## The biaxial strain in the (0001) plane at which Co4SiGe3 (R3) attains a given volume per atom

For Co4SiGe3 (R3), the aim is a volume per atom of 11.9 Å³, within 0.1 Å³, by adjusting the biaxial strain in the (0001) plane. Each run is calculated with PBEsol in VASP. Runs could be performed at -1, 0, +1 and +2 % and at no other settings.

A first calculation at 0 % gives 11.6 Å³.

It is known that stretching a crystal usually gives it more volume. As the current value is too low, the next run uses +2 % and gives 11.9 Å³.

With this value inside the tolerance, no further runs are needed.